**Search over biaxial strain in the (0001) plane for the density of states near the Fermi level of FeGe (P6/mmm)**

Target: density of states near the Fermi level of FeGe (P6/mmm) at 0.923 states/eV per atom ± 0.008 states/eV per atom. Variable: biaxial strain in the (0001) plane. Method rev-vdW-DF2, program VASP 6.6.1. Structures relaxed beforehand with PBE. Runs are available only at 0, +1, +2 and +3 %.

Initial setting 0 %, result 0.817 states/eV per atom. Result of the first run is below the target. That run already sat at the limit of the range, so the search can only move one way. +2 % gives 0.928 states/eV per atom. The result is close enough to 0.923 states/eV per atom. Search ends. Interpolation between the bracketing runs gives about +1.91 % for 0.923 states/eV per atom.